This section seeks the pressure at which BaAgBi (P6_3/mmc) attains a mean nearest-neighbour distance of 3.1533 Å, to within 0.0020 Å, using PET-OMat-S as implemented in UPET 0.3.1. Calculations are available only at 0, 0.5, 1 and 1.5 GPa, so the answer can be given only in terms of these settings.

A first calculation at 0 GPa gives a value of 3.1891 Å. The value obtained so far is too high, and since pressure usually brings the atoms closer together, the next run was placed at 1 GPa, which gave 3.1640 Å.

The last two runs, joined by a straight line, suggest that the target lies at about 1.43 GPa. The next run therefore uses 1.5 GPa, the nearest setting available, and gives 3.1527 Å. No further calculation is required, as this result already lies within the tolerance.